### Search among films that contain indium for a wanted electron affinity

The task was to find which of 13 films that contain indium had an electron affinity of 4.7 eV, within 0.1 eV. The electron affinity was calculated with PBEsol in GPAW 26.7.0 for one candidate at a time.

The band gap of each candidate was already known from earlier calculations and is listed below.

```
candidate	crystal structure	film	band gap (eV)
AlIn2SbAs2(11-20)	P3m1	8.7 Å	1.0
In2BAs3(11-20)	P3m1	8.0 Å	0.6
GaInAs2(010)	Cm	8.3 Å	1.0
AgInTe2(11-20)	R3m	4.4 Å	0.7
InP(110)	zinc blende	4.2 Å	1.7
Al2In3SbAs4(010)	Cm	6.4 Å	0.3
AlIn5N6(10-10)	P31m	5.2 Å	0.3
In2CuPS2(100)	I-4m2	8.0 Å	0.3
InSb(110)	zinc blende	13.9 Å	0.5
GaIn2Sb3(11-20)	P3m1	4.5 Å	1.0
ScInCu2O4(010)	C2/m	6.5 Å	0.9
Al2Ga2InAs5(11-20)	R3m	8.1 Å	1.0
Cs2InAgF6(110)	Fm-3m	9.6 Å	2.1
```

For films that contain indium, earlier results had shown that the band gap and the electron affinity mostly moved in opposite directions, with a larger band gap giving a smaller electron affinity. We relied on this when choosing. The search began with InSb(110). Its electron affinity was calculated as 4.0 eV. Since the value was too low, the next candidate had a smaller band gap. This was Al2In3SbAs4(010), with a band gap of 0.3 eV, and it gave 4.8 eV. With this result close enough to 4.7 eV, the search among the crystals was complete.